At which shear strain between [110] and [001] does the minimum direct gap of BaSnO3 (cubic perovskite) reach 2.992 eV, within 0.009 eV? Calculations with HSE06 in the unnamed plane-wave code answer this. The choice is limited to 0, +1.5, +3 and +4.5 %, since runs are possible only there.

A first run at 0 % yields 3.047 eV. At the first setting, which lies at one end of those available, the value is too high. It follows that the next candidate is +3 %. This run gives 2.940 eV.

By a straight line through the last two points the target lies at about +1.5 %. The run at +1.5 %, nearest to it, gives 2.996 eV. That is close enough to 2.992 eV. The search needed three runs in all.